We seek the biaxial strain in the (0001) plane at which BaSrZr2O6 (R3m) has a volume per atom of 15.551 Å³, to within 0.020 Å³, and determine it with MACE-MPA-0 calculations in MACE. We are restricted to the settings 0, +0.75, +1.5 and +2.25 %, since these are the only ones for which calculations can be run.

We begin at 0 % and obtain 15.137 Å³. It helps here to recall that stretching a crystal usually gives it more volume. The value obtained so far is too low, so the next run uses +0.75 %, on the side this indicates, and yields 15.268 Å³. A straight line through the last two runs reaches the target at about +2.37 %. The nearest setting available is +2.25 %, which gives 15.540 Å³. This lies within the tolerance of the target, so the search ends after three runs.